At what biaxial strain in its plane does the minimum direct gap of MoO3 (single layer) reach 2.76 eV, within 0.02 eV? Calculations with PBEsol in VASP 6.6.1 answer this. We may pick from 0, +0.75, +1.5 and +2.25 %. No other setting can be run.

We start at 0 %. The result is 2.54 eV.

Because the first run sat at the end of the range and came out too low, only one side can be searched. +1.5 % is tried next. It yields 2.76 eV. This is within the tolerance. The search ends.